Our question: among 12 crystals that contain silicon, which one has a minimum direct gap of 5.759 eV, to within 0.200 eV? Each candidate is calculated separately with HSE06 in VASP. Before these calculations, the crystal structures had been relaxed with a different method, PBEsol.

For every candidate, the mean atomic mass is already known. The table lists it.

```
candidate         mean atomic mass (u)
ZnSiO3 (Pnma)                     28.3
Zr3SiO8 (R-3m)                    35.8
In2SiGeO7 (Cm)                    40.2
WSi2 (P6_422)                     80.0
Si2GeSnO8 (Immm)                  31.3
HfSi5N8 (Pm)                      30.8
ZnSiCS (R3m)                      34.4
Si3Sn (R3m)                       50.7
Mg2SiO4 (spinel)                  20.1
Si2GeSnO8 (Cmm2)                  31.3
Hf3Si3N8 (Pm)                     52.3
Si3SnC4 (P3m1)                    31.4
```

Earlier results for crystals that contain silicon show that those with a higher mean atomic mass mostly have a smaller minimum direct gap. We can use this to guide our choice.

To begin, we take HfSi5N8, which gives 4.364 eV. To bring the value up toward the target, we try Mg2SiO4, with a lower mean atomic mass of 20.1 u. The result is 6.921 eV. From a linear estimate through the last two points, the target lay near a mean atomic mass of 25.0 u. The nearest candidate left was ZnSiO3, with 28.3 u. Its result was 5.803 eV. This lies within the tolerance, so the search ends with this crystal.